For W2SiGeO8 (Pmmm), the shear strain between [001] and [100] is to be found at which the mean nearest-neighbour distance equals 1.8636 Å to within 0.0004 Å. The question is answered by calculations with PET-MAD-S 1.6, using UPET. No settings other than 0, +2.25, +4.5 and +6.75 % were considered in the calculations.

First, a run at 0 % is performed, giving 1.8722 Å. The extreme setting used first gave too high a value. Consequently, only the settings on one side were left to be tried, and the run with +4.5 % followed, yielding 1.8661 Å. A straight line through the last two runs reaches the target at about +6.3 %. The nearest available setting is +6.75 %, which gives 1.8638 Å. This value lies within the tolerance, so the search was concluded after three runs.

A complete record of the runs, arranged in the order in which they were made, is given in the table below.

| strain (%) | mean nearest-neighbour distance (Å) |
|---|---|
| 0 | 1.8722 |
| 4.5 | 1.8661 |
| 6.75 | 1.8638 |